## Volume per atom of GeSb2S4 (I-4m2) as a function of pressure

Using SevenNet-l3i5 in SevenNet, I searched for the pressure at which GeSb2S4 (I-4m2) has a volume per atom of 23.587 Å³, within 0.040 Å³. The answer has to come from runs at 0, 0.5, 1, 1.5 and 2 GPa, as I cannot run at any other setting.

A first calculation at 0 GPa gives 23.755 Å³.

So far the value is too high. Since pressure lowers the volume per atom, I moved to 0.5 GPa, which gives 23.566 Å³.

That is close enough to 23.587 Å³. The search ends at 0.5 GPa, with 23.566 Å³.